# Mean nearest-neighbour distance as a selection criterion for crystals that contain nitrogen

Candidates are drawn from 16 crystals that contain nitrogen, and for each in turn the mean nearest-neighbour distance is calculated with PBEsol in the unnamed plane-wave code. The aim is a value of 2.1270 Å, within 0.0300 Å. The known mean atomic masses of the candidates are as follows.

| candidate | mean atomic mass (u) |
|---|---|
| Sc3GaIn2N6 (P3m1) | 43.19 |
| KMgScN2 (P-4m2) | 27.27 |
| Ti2CN (P4/nmm) | 30.44 |
| TiNbN2 (P-3m1) | 42.20 |
| Ti3SiCN3 (P4mm) | 28.21 |
| Zr4C3N (Pm-3m) | 51.87 |
| CrWMoN3 (R32) | 62.30 |
| Si2GeN4 (R3m) | 26.40 |
| GaAlN2 (P-4m2) | 31.18 |
| Al4GaN5 (R-3m) | 24.77 |
| TaW2CN2 (Cm) | 98.11 |
| CN (Pnnm) | 13.01 |
| GaB2PN2 (Imm2) | 25.06 |
| Al3InN4 (Pmm2) | 31.47 |
| LuTaN2 (P6_3/mmc) | 95.98 |
| Al3Ga5N8 (I-4m2) | 33.85 |

In earlier results for crystals that contain nitrogen, those with a higher mean atomic mass have mostly shown a larger mean nearest-neighbour distance. The search makes use of this.

The first candidate is CN, with a mean nearest-neighbour distance of 1.4255 Å.

The value lies below the target, so TaW2CN2, whose mean atomic mass of 98.11 u is higher, is calculated next, giving 2.1755 Å.

From the last two results, a linear estimate suggests a mean atomic mass of about 92.61 u. The remaining candidate nearest to this is LuTaN2 (95.98 u), giving 2.2336 Å.

With LuTaN2, the search moves away from the target despite the rule of thumb, indicating that more than the mean atomic mass matters. With the result above the target, CrWMoN3 follows, having a mean atomic mass of 62.30 u, which is lower. Its result is 2.1054 Å.

That result is within the tolerance, and this crystal is therefore the one sought.